At which pressure does the volume per atom of TiCoAs (half-Heusler) come to 14.68 Å³, within 0.04 Å³? We run PET-OMat-S calculations in UPET 0.3.1 to find out. At present the workflow accepts just the settings 0, 2.5, 5 and 10 GPa.

We start at 5 GPa and get 14.27 Å³. The current value is too low, and pressure lowers the volume per atom. The next run therefore uses 2.5 GPa and returns 14.47 Å³. A straight line through the last two runs reaches the target at about -0.1 GPa. The nearest available setting is 0 GPa, and it gives 14.70 Å³. The value is close enough to 14.68 Å³, so no further runs follow.